On the share of Zn replaced by Cu required for a given density of Zn4SiSn3P8 (C2)

This problem asks for the share of Zn replaced by Cu that brings the density of Zn4SiSn3P8 (C2) to 4.482 g/cm³, within 0.010 g/cm³. Each run is a PET-MAD-S 1.6 calculation in UPET. The settings for which runs can be made are limited to 0, 25, 50, 75 and 100 %. Values between or beyond these cannot be calculated.

A first run is made at 50 %. It gives 4.407 g/cm³.
This is below the target. To learn which way to go, a second run is made at 0 %, which gives 4.273 g/cm³.
A linear estimate from the last two results places the target at about 78 %. The closest setting available, 75 %, gives 4.484 g/cm³.
The result agrees with the target of 4.482 g/cm³ within the tolerance, so the search is complete after three runs.